Target: volume per atom of 12.13 Å³ ± 0.60 Å³ among 11 crystals of space group I4/mmm. Candidates are calculated one by one with PBE in VASP 6.6.1.

The mean atomic mass is already known for every candidate:

```
candidate	mean atomic mass (u)
Sr2SnO4	51.1
Ta4CN2	109.1
Tb12Cd3Fe2	138.6
TiTa2Ni4Pd5	98.1
Ge4SnTe5	104.7
BaAg2As2	100.6
SrGa2Pd2	88.0
YMn8Ni4	58.7
Al2O3	20.4
AlSn2	88.1
Sr2AgO4	49.6
```

Among crystals of space group I4/mmm, a higher mean atomic mass has mostly gone with a larger volume per atom in earlier results. The search uses this to pick candidates.

First candidate: Tb12Cd3Fe2, volume per atom 27.44 Å³.

The result is too high. Moving to a lower mean atomic mass, YMn8Ni4 at 58.7 u gives 13.34 Å³.

A linear estimate puts the target at a mean atomic mass of about 51.8 u. Sr2SnO4 comes nearest with 51.1 u and yields 15.38 Å³.

Sr2SnO4 went the wrong way despite its mean atomic mass, so the mean atomic mass alone does not decide. Continuing. To bring the value down, Al2O3 is chosen for its lower mean atomic mass (20.4 u). Result: 12.14 Å³.

This crystal matches the target within the tolerance, which ends the search after four runs.